Calculations with PBE, performed in VASP 6.6.1, are used to find the share of O replaced by S that brings the transverse speed of sound of ZnO (zinc blende) to 2.81 km/s within 0.01 km/s. Runs can be carried out at 0, 25, 50, 75 and 100 % and at no other settings.

Starting at 50 %, the calculation yields 2.76 km/s. As the value is too low and one run gives no indication of the direction to take, the calculation is repeated at 100 %, yielding 2.90 km/s. A straight line through the last two results reaches the target at about 68 %. The nearest available setting, 75 %, gives 2.81 km/s. The target value, 2.81 km/s, is thus reached within the tolerance, and the search was stopped.